The aim of this series is to determine at which biaxial strain in the (100) plane the band gap of Al2Ga2SnO8 (C2/m) reaches 3.016 eV, within 0.020 eV. Calculations with PBEsol in the unnamed plane-wave code are used to answer this. Runs are possible at -1, 0, +1 and +2 % and at no other settings.

The initial run was made at +1 % and produced 2.755 eV. The value falls short of the target, but from one run it cannot be told which way to go. A second calculation at -1 % was carried out for this reason and yielded 3.009 eV. This value agrees with the target of 3.016 eV within the tolerance, and the search ends here.